This search asks which biaxial strain in the (001) plane gives TiCo6W (P4/mmm) a density of 10.440 g/cm³, to within 0.010 g/cm³. Each step is a PET-OMat-S calculation in UPET 0.3.1. We can compute the crystal only at 0, +0.75, +1.5 and +2.25 %.

Starting at 0 %, we get 10.579 g/cm³. The current value is too high. It is known that stretching a crystal usually lowers its density, so the search shifts to +0.75 % and finds 10.506 g/cm³. A linear estimate places the target around +1.43 %. We take the nearest setting, +1.5 %, and obtain 10.435 g/cm³. That is within the tolerance, so the search stops here.